Which of 12 crystals of three elements has a longitudinal speed of sound of 6.7 km/s, within 0.1 km/s? The longitudinal speed of sound is calculated with SevenNet-0 in SevenNet 0.13.0, one candidate at a time.

Earlier calculations give the mean nearest-neighbour distance of each candidate, listed below.

| candidate | structure | mean nearest-neighbour distance (Å) |
|---|---|---|
| TaVC2 | P4/mmm | 2.133 |
| Ta5MoC6 | C2/m | 2.211 |
| AlGa2Sb3 | P3m1 | 2.692 |
| TiSiO4 | Fmmm | 1.690 |
| Ba3SiS | Pm-3m | 3.185 |
| NiCu5Sn2 | Pmm2 | 2.623 |
| FeCo2Pb | Heusler | 2.632 |
| GaInSb2 | F-43m | 2.762 |
| LaScAl4 | F-43m | 2.941 |
| CdSnS3 | R32 | 2.584 |
| Zn2SeS | R-3m | 2.613 |
| Al4Ni3Ru | P4/mmm | 2.528 |

For crystals of three elements, previous results indicate that the longitudinal speed of sound is mostly lower where the mean nearest-neighbour distance is larger. Candidates are chosen accordingly. The calculation for Al4Ni3Ru, the first candidate, gives a longitudinal speed of sound of 6.0 km/s. The result falls short of the target, so the search turns to a smaller mean nearest-neighbour distance. With TaVC2, whose mean nearest-neighbour distance is 2.133 Å, the value is 6.7 km/s. This lies within the tolerance of the target, and the crystal is the one looked for. The search ends after two runs.